At which pressure does the lattice parameter a of AlW2N3 (Immm) equal 2.8273 Å, within 0.0020 Å? The question is answered by PET-MAD-S 1.6 calculations in UPET 0.3.1. Results may be obtained at 0, 4, 8, 12 and 16 GPa, but not at intermediate or other settings.

The search begins at 12 GPa, where the result is 2.8024 Å.

At this stage the result was too low. It is known that pressure usually shortens the lattice parameters. Accordingly, the search moved to 4 GPa, where the calculated value was 2.8273 Å.

This meets the target: at 4 GPa the value is 2.8273 Å, after two runs.